**Finding the biaxial strain in the (001) plane that gives HfO2 (P4_2/nmc) a target mean nearest-neighbour distance**

Using UPET 0.3.1 with PET-OMAD-S, we search for the biaxial strain in the (001) plane at which HfO2 (P4_2/nmc) has a mean nearest-neighbour distance of 2.058 Å, to within 0.001 Å. Runs can be done at 0, +0.75, +1.5 and +2.25 %, but not at any setting in between or beyond.

The search begins at 0 %, with a result of 2.051 Å. The current result is too low. Given that stretching a crystal usually moves its atoms apart, the setting +0.75 % is the sensible next step, and it yields 2.059 Å. That falls close enough to 2.058 Å, and the search is done. Interpolation between the runs places exactly 2.058 Å at about +0.656 %.